At what pressure does the volume per atom of PtIr (C2/m) come to 14.872 Å³, within 0.020 Å³? To find out, calculations were run with PBE in VASP 6.6.1. Calculations are available only at the settings 0, 2, 4, 6 and 8 GPa.

Starting at 0 GPa, the calculation produces 15.057 Å³. The value so far is too high. Since pressure lowers the volume per atom, the next run used 2 GPa, which gave 14.957 Å³. A linear estimate from the last two results places the target near 3.7 GPa. The closest setting that can be used is 4 GPa, and it yields 14.861 Å³. This meets the target of 14.872 Å³ within the tolerance, and the search concludes after three runs.